Calculations with PBE0@PBE in GPAW, done for one candidate at a time, are used to find which of 10 crystals of space group P31m has a band gap of 2.24 eV, within 0.10 eV. The crystal structures were relaxed with PBEsol before these calculations. For each candidate, the table gives the known mean atomic mass.

```
candidate   mean atomic mass (u)
SiSn5C6                       58
Al6Sb5As                      70
Si5SnC6                       28
Al3GaB2N6                     21
Cd6Te5S                      112
K3Nb3B2O12                    30
Si5PbC6                       35
Al6SbAs5                      55
Si5GeC6                       24
AlGa2In3N6                    50
```

For crystals of space group P31m, earlier results point to a trend: a higher mean atomic mass mostly comes with a smaller band gap. The choice of candidates follows it.

The search begins with K3Nb3B2O12, which gives 5.00 eV. With the value above the target, Al6Sb5As is tried next for its higher mean atomic mass of 70 u. The result is 2.20 eV. After two runs, Al6Sb5As gives 2.20 eV, which meets the target.